# Maximum zone-centre phonon frequency without LO shift across crystals of space group Cmmm and choice of a crystal with the wanted value

Using MACE 0.3.16 with MACE-MPA-0, the maximum zone-centre phonon frequency without LO shift was computed candidate by candidate to find which of 10 crystals of space group Cmmm comes to 293.47 cm⁻¹ within 20.00 cm⁻¹.

Each candidate's mean atomic mass, known before the search, is shown below.

```
candidate  mean atomic mass (u)
ZrHfN                        95
HfSi                        103
TiTeO4                       40
NbW                         138
V4CN3                        32
ScTi3C4                      30
SnSiO4                       35
V4AlGaB4                     34
ScSbO4                       38
Bi2O5                        71
```

The choice of candidates was guided by earlier results for crystals of space group Cmmm, in which those with a higher mean atomic mass mostly show a lower maximum zone-centre phonon frequency without LO shift.

1. The first candidate is NbW, with a calculated maximum zone-centre phonon frequency without LO shift of 207.58 cm⁻¹.
2. Since the value falls short, a candidate with a lower mean atomic mass comes next. That is ZrHfN (95 u), which gives 476.52 cm⁻¹.
3. As the value is above the target, HfSi is chosen next for its higher mean atomic mass of 103 u, and it gives 306.56 cm⁻¹.

Because this result lies within the tolerance, this crystal is the one sought, identified after three runs.